At what pressure does the lattice parameter c of Ti (P6/mmm) reach 2.81 Å, to within 0.01 Å? Calculations with MEAM in LAMMPS 22 Jul 2025 answer the question. Only certain settings are open to the calculations here, namely 0, 2, 4 and 8 GPa.

A first calculation at 0 GPa comes out at 2.83 Å.

At this point the value is too high. It is well established that pressure usually shortens the lattice parameters, so 2 GPa is the sensible next step. It gives 2.81 Å.

The result is within the tolerance, so the search finishes after two runs.